Finding the pressure that gives Zn4Te2SeS (Amm2) a chosen density

The question is at which pressure the density of Zn4Te2SeS (Amm2) reaches 5.46 g/cm³. A tolerance of 0.02 g/cm³ is allowed. Calculations with Stillinger-Weber in LAMMPS 22 Jul 2025 answer it. We can run the calculation at 0, 2, 4 and 6 GPa, and at no other setting.

At 2 GPa, the first run yields 5.35 g/cm³. The value so far is too low. We know that pressure raises the density. The next setting is therefore 4 GPa. It gives 5.47 g/cm³.

This matches the target of 5.46 g/cm³ within the tolerance. The search ends after two runs. An interpolation between the runs puts exactly 5.46 g/cm³ at about 3.83 GPa.